To find the strain along [110] under uniaxial stress giving GaBi (zinc blende) a volume per atom of 31.779 Å³ (tolerance 0.010 Å³), a series of PBEsol calculations was run in GPAW. Calculations are available only at the following settings: -0.5, 0, +0.5 and +1 %.

At 0 %, the calculated value is 31.653 Å³. Stretching a crystal usually gives it more volume, and the value so far is too low. The next run accordingly uses +1 % and yields 31.782 Å³. The result is within the tolerance, so no further runs are needed. Total: two runs. For exactly 31.779 Å³, interpolation between the runs gives a setting of about +0.977 %.